In this exercise, the entropy at 298 K of 12 crystals that contain potassium is calculated candidate by candidate with PET-OMAD-S in UPET 0.3.1, until one is found at 51.0 J/(K·mol of atoms) within 0.9 J/(K·mol of atoms). For each candidate, the mean nearest-neighbour distance has already been calculated. The table gives these values.

\begin{tabular}{lr}
\hline
candidate & mean nearest-neighbour distance (Å) \\
\hline
KRh2P2 (I4/mmm) & 2.5288 \\
KInTe2 (I4/mcm) & 3.0279 \\
KAuF4 (I4/mcm) & 2.0601 \\
K4CdAsP (R3m) & 2.9276 \\
K2HCl (P4/mmm) & 3.0317 \\
KSbO3 (R-3) & 2.1259 \\
K3La2YTe6 (C2/m) & 3.1977 \\
KCdBi (P4/nmm) & 3.2092 \\
KLiS (P4/nmm) & 2.7263 \\
RbKTe (half-Heusler) & 3.5837 \\
K4H3Cl (Pm-3m) & 2.9572 \\
K3LaY2Te6 (C2/m) & 3.1761 \\
\hline
\end{tabular}

The choice is guided by a tendency seen in earlier results for crystals that contain potassium: a larger mean nearest-neighbour distance mostly goes with a higher entropy at 298 K.

1. The search starts at KLiS, whose calculated entropy at 298 K is 29.4 J/(K·mol of atoms).
2. The value lies below the target, which points to a crystal with a larger mean nearest-neighbour distance. For RbKTe, with 3.5837 Å, the result is 52.1 J/(K·mol of atoms).
3. The value lies above the target, which points to a crystal with a smaller mean nearest-neighbour distance. For KCdBi, with 3.2092 Å, the result is 50.9 J/(K·mol of atoms).

The value is within the tolerance of the target, and this crystal is the one sought.